Among 12 crystals of space group P-3m1, we look for one whose density comes to 7.856 g/cm³, with a tolerance of 0.300 g/cm³. We compute the density candidate by candidate, using r2SCAN in VASP. For every candidate, the mean atomic mass is already known. The table shows these values.

```
candidate	mean atomic mass (u)
NaLi2LaBi2	98.96
In3Ag2	112.04
PdRu	103.75
Rb2ZnCoCl6	50.79
In2AuSb3	131.98
Cs3CdPb2F9	73.10
Ca2AsF	43.52
Sc2O3	27.58
Mg2PbS3	58.66
Ba3Ta2ZnO9	65.55
Ti3BeGa2	48.68
HfNbN2	74.85
```

To choose the next candidate, I rely on earlier results for crystals of space group P-3m1: those with a higher mean atomic mass mostly have a higher density. We start with In2AuSb3, whose density comes out at 8.216 g/cm³. With the result above the target, we turn to a lower mean atomic mass. The candidate In3Ag2 has a mean atomic mass of 112.04 u and gives 8.112 g/cm³. The result falls within the tolerance, so this is the crystal the search is after.